We seek, among 13 crystals that contain zinc, a crystal whose minimum direct gap is 1.18 eV, to within 0.07 eV. Candidates are calculated one after another with PBE in GPAW.

The following table gives the mean nearest-neighbour distance of the candidates. The values come from earlier calculations.

\begin{tabular}{lrr}
\hline
candidate & structure & mean nearest-neighbour distance (Å) \\
\hline
ZnBe3Hg2Te6 & P3m1 & 2.5577 \\
Zn2As3I & C2/c & 2.5344 \\
MgZnO2 & Cmmm & 1.9701 \\
Zn3Se2S & P6\_3mc & 2.4161 \\
Zn2Cd2SeS3 & Pm & 2.4405 \\
Na4Zn4AsP3 & P-43m & 2.6737 \\
ZnCd2Se3 & P3m1 & 2.5772 \\
Zn2TeS & P-4m2 & 2.4698 \\
NaZnF3 & Pnma & 2.1099 \\
Zn4TeSe3 & P-43m & 2.5168 \\
Zn3Cd3Te4Se2 & P3m1 & 2.6458 \\
CaZnAsI & Pmm2 & 2.6832 \\
Zn5CdSe3S3 & P3m1 & 2.4191 \\
\hline
\end{tabular}

Among crystals that contain zinc, a larger mean nearest-neighbour distance has in earlier results mostly gone together with a smaller minimum direct gap. The search draws on this tendency. Starting with Na4Zn4AsP3, we obtain 0.30 eV. This is too low, so a crystal with a smaller mean nearest-neighbour distance comes next. It is Zn2TeS, with a mean nearest-neighbour distance of 2.4698 Å, and it gives 0.92 eV. The last two results define a straight line. It reaches the target at a mean nearest-neighbour distance of roughly 2.3843 Å, so Zn3Se2S, at 2.4161 Å, is next. Its value is 1.32 eV. The straight line through the previous two results points to a mean nearest-neighbour distance of about 2.4349 Å. The nearest candidate left is Zn2Cd2SeS3, whose mean nearest-neighbour distance is 2.4405 Å. The result is 0.89 eV. Too low a result points to a crystal with a smaller mean nearest-neighbour distance. The choice is Zn5CdSe3S3, with 2.4191 Å. It yields 1.13 eV. With this result the target is met within the tolerance. This crystal is the answer, and the search took five runs.